Adjusting the pressure to set the lattice parameter c of Sr2TiNbO6 (P4/mmm)

We determine, through calculations with PBEsol in VASP, the pressure at which the lattice parameter c of Sr2TiNbO6 (P4/mmm) equals 7.8881 Å within 0.0040 Å. Runs were possible at 0, 2, 4 and 6 GPa and at no other settings, which limits the question to these points.

Starting at 4 GPa, the calculation returns 7.8603 Å.

The value so far was too low. Because pressure usually shortens the lattice parameters, the next run used 0 GPa, which gave 7.9159 Å.

The straight line through the two latest points crosses the target at about 2.0 GPa, and the nearest available setting, 2 GPa, yields 7.8876 Å.

This meets the target of 7.8881 Å within the tolerance, and the search stops.